Which of 12 crystals that contain oxygen has a maximum zone-centre phonon frequency without LO shift of 573.09 cm⁻¹, within 20.00 cm⁻¹? We calculate the maximum zone-centre phonon frequency without LO shift candidate by candidate with PBEsol in VASP.

We take the mean nearest-neighbour distance of each candidate from earlier calculations and collect it in the table below.

| candidate | mean nearest-neighbour distance (Å) |
|---|---|
| ZrSO (I-4m2) | 2.24 |
| CaSO4 (I4_1/a) | 1.65 |
| Zn2CdO3 (Imm2) | 2.01 |
| ZrSi2GeO8 (P-1) | 1.81 |
| NaSr2AuO4 (P4/mmm) | 2.19 |
| Li2NbAsO6 (R3) | 1.90 |
| Y2O3 (R-3c) | 2.22 |
| Y2InCu3O6 (C2/m) | 1.92 |
| Cs2PbO3 (Cmc2_1) | 2.39 |
| Sr2ScNbO6 (Amm2) | 2.09 |
| CuHgO (Cmme) | 2.00 |
| KPCO (R3m) | 1.73 |

Among crystals that contain oxygen, a larger mean nearest-neighbour distance has mostly gone together with a lower maximum zone-centre phonon frequency without LO shift in earlier results, and the search makes use of this.

1. We begin with CaSO4 and find 1092.22 cm⁻¹.
2. To lower the result, we pick CuHgO, whose mean nearest-neighbour distance is larger at 2.00 Å. The calculation gives 649.38 cm⁻¹.
3. The last two results define a line that meets the target at a mean nearest-neighbour distance of roughly 2.06 Å. We choose Sr2ScNbO6, with 2.09 Å, and get 783.61 cm⁻¹.
4. For Sr2ScNbO6 the value moves the wrong way. The mean nearest-neighbour distance guides the search only in part, and we continue. Since the result is too high, we go to a larger mean nearest-neighbour distance: Y2O3, at 2.22 Å, gives 578.10 cm⁻¹.

The value meets the target of 573.09 cm⁻¹ within the tolerance, so this crystal is the one we want.